We searched for the thickness of a hydrogen-capped film with (001) faces that brings the electron affinity of SiGe (Pmma) to 3.88 eV within 0.01 eV, using LDA in SIESTA 5.4.2. Structures were relaxed beforehand with PBEsol. We can run at 5.5, 11.1, 16.6 and 22.2 Å and at no other setting.

First result: 3.74 eV, at 11.1 Å. That is too low, and one run does not show which way to go, so a second run follows at 16.6 Å. It gives 3.88 eV. After two runs, 16.6 Å gives 3.88 eV, which meets the target.